The question for this entry: which of 9 crystals of space group P3m1 has an elastic constant C11 of 206.09 GPa, within 7.00 GPa? We calculate the elastic constant C11 with SevenNet-0 in SevenNet 0.13.0, one candidate at a time. From earlier calculations we already know the mean nearest-neighbour distance of every candidate. Here they are:

```
candidate   mean nearest-neighbour distance (Å)
AlGaIn2Sb4                                2.756
ZrHfSnSe6                                 2.793
Si3Ge5Sn2                                 2.494
CoNiPt                                    2.516
NbCr2CN2                                  2.091
NaNiCuS2                                  2.400
Cd3HgSeS3                                 2.597
Cd3HgSe2S2                                2.616
Zn3HgO4                                   2.029
```

To pick candidates we lean on earlier results for crystals of space group P3m1: those with a larger mean nearest-neighbour distance mostly have a lower elastic constant C11. We begin with Cd3HgSeS3 and obtain 67.24 GPa. Below target, so we go to NbCr2CN2, whose mean nearest-neighbour distance is smaller at 2.091 Å. Result: 242.36 GPa. Too high. The next candidate is NaNiCuS2, with a larger mean nearest-neighbour distance of 2.400 Å, and it gives 93.35 GPa. End of search, three runs in total. To reach 206.09 GPa, the crystal would need a mean nearest-neighbour distance between 2.091 Å and 2.400 Å, as both the results and the search rule indicate. None of the remaining untried candidates lies there. The closest value we obtained was 242.36 GPa, for NbCr2CN2.